Crystals of space group I-4 screened for a target band gap

We look for a crystal with a band gap of 6.895 eV, within 0.200 eV, among 12 crystals of space group I-4. Candidates are calculated one at a time with PBE, using VASP. Below is a table of the candidates and their known mean atomic mass.

| candidate | mean atomic mass (u) |
|---|---|
| Ti5SiN8 | 27.1 |
| TaOsP2O8 | 46.8 |
| AlGaCu2Se4 | 67.5 |
| Al2CdTe4 | 96.7 |
| ZrTiSn2O8 | 42.0 |
| BeSO4 | 17.5 |
| PtWS4 | 84.5 |
| HfGe2SnO8 | 47.5 |
| SrCaTiSnO6 | 39.0 |
| AlAsO4 | 27.7 |
| Si9Ge | 32.5 |
| BaCoSnS4 | 63.3 |

For crystals of space group I-4, earlier results indicate that the band gap is mostly smaller where the mean atomic mass is higher. The choice of candidates follows this trend. A first calculation for AlAsO4 gives a band gap of 4.247 eV. That is too low. A candidate with a lower mean atomic mass is needed, so BeSO4 (17.5 u) comes next and gives 6.929 eV. This is the crystal the search was looking for.